Locating a prescribed formation energy within crystals that contain tantalum

Which of 10 crystals that contain tantalum has a formation energy of −0.7130 eV/atom, within 0.0300 eV/atom? The formation energy is calculated with r2SCAN in VASP 6.6.1, one candidate at a time.

Previous calculations provide the following mean nearest-neighbour distance for the candidates.

| candidate | mean nearest-neighbour distance (Å) |
|---|---|
| Zr3Ta3NiGe2 (P-62m) | 2.68 |
| Ta3Cr5 (P4/mmm) | 2.57 |
| TiTa3C2 (P3m1) | 2.18 |
| Ta2Br (C2/m) | 2.68 |
| Ta2NbRu3 (P4/mmm) | 2.69 |
| Ta2WCN2 (P-6m2) | 2.19 |
| ScTa2InO8 (Cm) | 1.96 |
| Ta3P2C (Amm2) | 2.26 |
| TaNbW2 (F-43m) | 2.79 |
| TaGe2 (I4/mmm) | 2.76 |

The search is guided by earlier results for crystals that contain tantalum, in which a larger mean nearest-neighbour distance mostly came with a higher formation energy.

The first candidate is Ta3P2C. Its formation energy comes out as −0.3066 eV/atom. Too high. A crystal with a smaller mean nearest-neighbour distance is chosen, TiTa3C2 (2.18 Å), and gives −0.7216 eV/atom. This crystal is the one sought, and the search stops after two runs.